Our target is an electron affinity of 3.826 eV, with a tolerance of 0.040 eV. The candidates are 9 films that contain mercury. We compute their electron affinities one by one with LDA in CP2K 2026.2. All crystal structures had been optimized with PBE before the calculations. Before starting, we collect the band gap of each candidate. These results come from earlier calculations and appear in the table below.

| candidate | crystal structure | film | band gap (eV) |
|---|---|---|---|
| Cu2HgI4(101) | I-42m | 5.6 Å | 1.29 |
| Cs2HgO2(110) | I4/mmm | 9.6 Å | 1.94 |
| MgHg2Te2Se(100) | I-4m2 | 4.6 Å | 1.28 |
| ZnHg4Te5(100) | I-4m2 | 4.6 Å | 1.50 |
| ZnCd2Hg2Te5(11-20) | R3m | 9.3 Å | 1.06 |
| ZnCdHgS3(11-20) | P3m1 | 6.1 Å | 1.47 |
| ZnHg4S5(11-20) | R3m | 8.3 Å | 0.88 |
| Zn2Hg2TeSe2S(11-20) | R3m | 8.6 Å | 1.01 |
| Cd4HgS5(11-20) | R3m | 8.4 Å | 1.29 |

We can use a trend found in earlier results for films that contain mercury. In these crystals, the electron affinity is mostly smaller where the band gap is larger. That guides our choice.

We start with Cd4HgS5(11-20). The calculation gives 4.753 eV.

The result exceeds the target. The next candidate should have a larger band gap. We take ZnHg4Te5(100), whose band gap is 1.50 eV, and obtain 3.802 eV.

The tolerance is met. We have found the crystal after two runs.